Finding the strain along [010] under uniaxial stress that gives NaLaTi2O6 (P4/mmm) a chosen band gap

At what strain along [010] under uniaxial stress does the band gap of NaLaTi2O6 (P4/mmm) come to 2.591 eV, within 0.004 eV? I answered this with rVV10+U calculations in VASP 6.6.1. Before these calculations, the structures were relaxed using a different method, PBEsol. For this part of the report, the only settings that could be modelled were -2.4, -1.2, 0, +1.2 and +2.4 %.

Starting at -1.2 % gives a value of 2.609 eV. The value is above the target, but with only one result the direction is unclear, so I tried 0 % next, which gives 2.593 eV. This lies close enough to the target of 2.591 eV, and the search was therefore stopped after two runs.